The goal is a band gap of 4.072 eV, within 0.200 eV. We test 11 crystals of four elements one by one, using GLLB-SC in GPAW. All geometries had been optimized with LDA before this work. For each candidate, the known mean atomic mass is given below.

| candidate | structure | mean atomic mass (u) |
|---|---|---|
| YSc3In2N6 | C2/m | 44.8 |
| Mg3CdSe3S | R3m | 56.8 |
| BaTi2PbO6 | Fm-3m | 53.6 |
| BaCaTi2O6 | Fm-3m | 36.9 |
| Mg2SiGeN4 | Pc | 25.7 |
| SbAs5Te5Se4 | Cm | 96.7 |
| Y2BrNF2 | P-6m2 | 51.6 |
| Pb4Te2SeS | C2/m | 149.4 |
| InCuPI | R3m | 84.1 |
| ZnPbTeSe | P3m1 | 119.8 |
| RbNaPb2Cl6 | P4/mmm | 73.6 |

Among crystals of four elements, those with a higher mean atomic mass mostly have a smaller band gap, according to earlier results. The search uses this trend.

1. First, SbAs5Te5Se4: the band gap is 0.154 eV.
2. Since this is too low, a crystal with a lower mean atomic mass is taken next: Mg2SiGeN4, with a mean atomic mass of 25.7 u, which gives 5.984 eV.
3. By a straight line through the last two points, the target lies near a mean atomic mass of 49.0 u. We take Y2BrNF2, with 51.6 u, and obtain 5.021 eV.
4. Linear estimate: a mean atomic mass of about 77.1 u. Nearest remaining candidate: RbNaPb2Cl6, at 73.6 u. Result: 2.897 eV.
5. A straight line gives about 61.4 u for the mean atomic mass. Among the remaining crystals, Mg3CdSe3S (56.8 u) is nearest. The result is 4.061 eV.

This crystal is the one sought, and the search stops.